Task: among 16 crystals that contain potassium, find one with a volume per atom of 14.0 Å³, within 0.9 Å³. Each candidate is calculated separately with r2SCAN in GPAW. The mean atomic mass of each candidate is already known and is listed below:

| candidate | structure | mean atomic mass (u) |
|---|---|---|
| KSrI3 | P4/mbm | 101 |
| KLiTe | P4/nmm | 58 |
| K2ZrWO6 | P4/mmm | 45 |
| K6ZnS4 | P6_3mc | 39 |
| KZnCO3F | P-6m2 | 26 |
| KICl2 | R-3m | 59 |
| K2Au3 | Immm | 134 |
| K3PCl6 | Fm-3m | 36 |
| K5CuSe3 | P-62m | 55 |
| K2NiF6 | Fm-3m | 28 |
| RbK2ScCl6 | Fm-3m | 42 |
| KGaTe2 | I-42d | 91 |
| RbKNiF6 | F-43m | 33 |
| KSbO3 | R-3 | 42 |
| KCdF3 | cubic perovskite | 42 |
| KMgBiH6 | P3m1 | 31 |

To pick the next candidate, we use a trend seen in earlier results for crystals that contain potassium: a higher mean atomic mass mostly comes with a larger volume per atom.

Starting with K5CuSe3, the result is 35.4 Å³. The result is too high, so the search moves to a lower mean atomic mass. For KZnCO3F, with 26 u, the value is 12.3 Å³. Taking a straight line through the last two points, the target falls at a mean atomic mass of about 28 u. Nearest among the rest is K2NiF6 at 28 u, giving 14.2 Å³. The search among the candidates therefore ends with this crystal, whose result lies within the tolerance.